### Tuning the minimum direct gap of VSbC2 (single layer) by biaxial strain in its plane

Which biaxial strain in its plane gives VSbC2 (single layer) a minimum direct gap of 1.25 eV, within 0.01 eV? Runs with WC in FLEUR settle it. Atomic positions and cells were first relaxed with PBE. Runs are possible only at the following settings: -1.2, 0, +1.2 and +2.4 %.

The search starts at 0 %, with a result of 1.40 eV.

That is too high, and one run does not show which way to go. A second run at +1.2 % gives 1.32 eV.

A straight line through the last two runs reaches the target at about +2.3 %. The nearest available setting is +2.4 %, which gives 1.24 eV.

That result is close enough to 1.25 eV. The search stops after three runs.